The question is which of 16 crystals of three elements reaches a volume per atom of 35.3 Å³, within 1.0 Å³. We answer it by calculating one candidate after the other with PBE in VASP.

For every candidate the mean atomic mass is known beforehand, and we list it below.

| candidate | mean atomic mass (u) |
|---|---|
| ZnB2P (P4/nmm) | 29.49 |
| Na2LuSi (P6/mmm) | 62.26 |
| V2SiN2 (P4/mmm) | 31.60 |
| VAl3F (P4mm) | 30.18 |
| RbCrCl3 (cubic perovskite) | 48.76 |
| TiAl2C2 (P6/mmm) | 25.17 |
| RbGe4N2 (I4/mmm) | 57.71 |
| MgCd3Se3 (P-6m2) | 85.49 |
| InBS2 (P-3m1) | 47.44 |
| Si3SnO8 (Cmmm) | 27.58 |
| Li2TiO2 (Immm) | 18.75 |
| TaNb2N3 (P6/mmm) | 68.13 |
| ZrSn2S3 (P-3m1) | 70.80 |
| Ba2MgSb2 (P-3m1) | 108.50 |
| ZrAgO4 (P4/mmm) | 43.85 |
| ZrTiS3 (P4mm) | 47.05 |

A useful guide comes from earlier results for crystals of three elements. Those with a higher mean atomic mass mostly have a larger volume per atom, so we pick candidates with this in mind.

Starting with TaNb2N3, we obtain 12.2 Å³.

This is too low, so we turn to a crystal with a higher mean atomic mass: Ba2MgSb2, whose mean atomic mass is 108.50 u. It gives 40.0 Å³.

Since we are above the target, we choose a crystal with a lower mean atomic mass. MgCd3Se3, at 85.49 u, gives 35.1 Å³.

This crystal meets the requirement, which completes the search.